For SnSeS (P3m1), the question is at which biaxial strain in the (0001) plane the mean nearest-neighbour distance reaches 2.624 Å, within 0.002 Å. Calculations with SevenNet-0+D3(BJ) in SevenNet answer it one run at a time. Only the following settings can be computed: -2.4, -1.2, 0, +1.2 and +2.4 %.

At 0 %, the starting point, the result is 2.644 Å. With the current result too high, physics offers a clear hint: stretching a crystal usually moves its atoms apart. Following that hint, the search moves to -1.2 %, which gives 2.634 Å. A straight line through the last two runs reaches the target at about -2.4 %. The nearest available setting is -2.4 %, which gives 2.623 Å. This is close enough to the target of 2.624 Å, so the search stops after three runs.